Among 9 crystals of space group P4_2/mnm, the aim is one with a band gap of 3.3 eV, give or take 0.2 eV. The band gap is calculated with GLLB-SC in GPAW for one candidate after another. The structures themselves come from an earlier relaxation with PBEsol. The mean atomic mass of every candidate is already known and is listed below.

```
candidate  mean atomic mass (u)
SiO2                      20.03
HfO2                      70.16
TiO2                      26.62
ZrO2                      41.07
MgTa2O6                   53.58
GeO2                      34.88
BeO                       12.51
MgO                       20.15
SnO2                      50.24
```

Earlier results for crystals of space group P4_2/mnm show that those with a higher mean atomic mass mostly have a smaller band gap, which helps guide the choice.

1. A calculation for TiO2 opens the search and yields 3.8 eV.
2. Since the value is above the target, GeO2 follows, its mean atomic mass of 34.88 u being higher. It returns 3.4 eV.

That matches the target of 3.3 eV, so this crystal is the one sought.